For SrZrAl2O6 (R32), we search for the pressure that yields a mean nearest-neighbour distance of 1.9556 Å, allowing a deviation of 0.0020 Å. Each trial is a calculation with PBE in VASP 6.6.1. The calculations, however, can only be carried out at 0, 3, 6 and 12 GPa, and at no other settings.

A first calculation at 12 GPa returns 1.9396 Å. The result up to this point is too low. It is known that pressure usually brings the atoms closer together, so the setting has to be shifted accordingly, and with 6 GPa the calculation gives 1.9564 Å. This lies within the tolerance of the target, so the search ends here.